The question for this part of the work was which of 13 crystals that contain arsenic reaches an estimated Vickers hardness of 4.7 GPa, within 0.1 GPa. We answered it with SevenNet-0 calculations in SevenNet, one candidate after another. The bulk modulus of each candidate is known from earlier calculations and is listed in the table below.

| candidate | structure | bulk modulus (GPa) |
|---|---|---|
| Al3Sb2As | P3m1 | 53.3 |
| Ga3InSb2As2 | Pm | 42.2 |
| Al2GaAs3 | P3m1 | 64.9 |
| GaInAsN | I2_12_12_1 | 62.1 |
| Al2In4Sb5As | P3m1 | 41.5 |
| In6SbAs4P | Cm | 41.0 |
| In6SbAs2P3 | P31m | 45.4 |
| GaIn3As4 | Pmm2 | 44.6 |
| B6Sb5As | P3m1 | 118.9 |
| In3SbAs2 | Cm | 39.6 |
| AlAs | zinc blende | 69.0 |
| Al3GaAs2P2 | Pm | 77.8 |
| In6Sb2AsP3 | P31m | 40.6 |

For crystals that contain arsenic, previous results indicate that the estimated Vickers hardness tends to be higher where the bulk modulus is higher, and the choice of the next candidate followed this trend. The first candidate was GaInAsN, whose estimated Vickers hardness came out as 2.8 GPa. Since the value lay below the target, the next candidate was Al3GaAs2P2, which has a higher bulk modulus of 77.8 GPa, and its calculation returned 5.2 GPa. A linear estimate from the latest two points places the target at a bulk modulus of about 74.5 GPa, and AlAs, whose bulk modulus of 69.0 GPa is closest among those left, gave 5.3 GPa. The result for AlAs moved away from the target, contrary to the rule of thumb, so the bulk modulus is evidently not all that counts. We continued the search from there. Since the value lay above the target, the next candidate was Al2GaAs3, which has a lower bulk modulus of 64.9 GPa, and its calculation returned 4.8 GPa. With this result the sought crystal had been found, and no further candidates were examined.